vdW-DF-C09 calculations in SIESTA are used to find the biaxial strain in the (0001) plane that gives WMoSe2S2 (P3m1) a minimum direct gap of 1.40 eV. A result within 0.01 eV counts as a match. The geometries used here come from an earlier relaxation with PBE+D3(BJ). The settings that can be computed are -0.75, 0, +0.75 and +1.5 %.

The search starts at 0 %. The result there is 1.49 eV. Too high. A single run cannot show the direction, so -0.75 % is tried next. It gives 1.57 eV. The next setting comes from a straight line through the last two runs, which gives about +0.84 %. The nearest available choice is +0.75 %. The run there gives 1.41 eV. That is within the allowed distance from 1.40 eV. The search is complete.